**Determination of the number of layers that gives WS2 (P6_3/mmc) a prescribed band gap**

The band gap of WS2 (P6_3/mmc) depends on the number of layers. The setting at which it reaches 1.810 eV, within 0.030 eV, is located here by calculations with optB88-vdW in CP2K. Calculations can be performed only at the following settings: 1, 2, 3 and 4 layers.

The first run, at 4 layers, gives 1.151 eV. The next run uses 3 layers and gives 1.248 eV. It was chosen because the first run, at a setting at one end of the range, had given a value that was too low, which left only settings on one side. Proceeding further in the same direction, the next run is made at 2 layers. It gives 1.416 eV. The last step went in the right direction but not far enough. The next run, at 1 layer, gives 1.821 eV. It agrees with the target of 1.810 eV within the tolerance, which concludes the search.

The runs described above are listed below in the order in which they were carried out.

```
layers  band gap (eV)
4               1.151
3               1.248
2               1.416
1               1.821
```